Adjusting strain along the line at right angles to a shortest lattice vector under uniaxial stress to reach a specified electron affinity in InS (single layer)

The aim is to find the strain along the line at right angles to a shortest lattice vector under uniaxial stress at which InS (single layer) has an electron affinity of 4.744 eV, within 0.005 eV. Each run is an LDA calculation in Quantum ESPRESSO 7.5. Geometries were taken from a prior relaxation with PBEsol. Calculations are limited to -1.5, -0.75, 0, +0.75 and +1.5 %.

At 0 %, the result is 4.790 eV. This is above the target. One run does not show which way to go, so a second run is made at -0.75 %. It gives 4.764 eV. A straight line through the last two runs reaches the target at about -1.33 %. The nearest available setting is -1.5 %, which gives 4.741 eV. That meets the target of 4.744 eV. Search complete.